Finding the biaxial strain in the (001) plane that gives Hf2CdAg (P4mm) the wanted density

The goal is a density of 12.209 g/cm³ for Hf2CdAg (P4mm), with a tolerance of 0.020 g/cm³, and the setting we vary is the biaxial strain in the (001) plane. Each run is a PET-OMAD-S calculation in UPET. Runs exist for -1.5, 0, +1.5 and +3 %. Those are the only settings we can pick from.

Starting at 0 %, the result is 12.068 g/cm³.

The current value is too low. It is known that stretching a crystal usually lowers its density. Following that, the next setting is -1.5 %, with a result of 12.201 g/cm³.

This result is within the tolerance, which ends the search.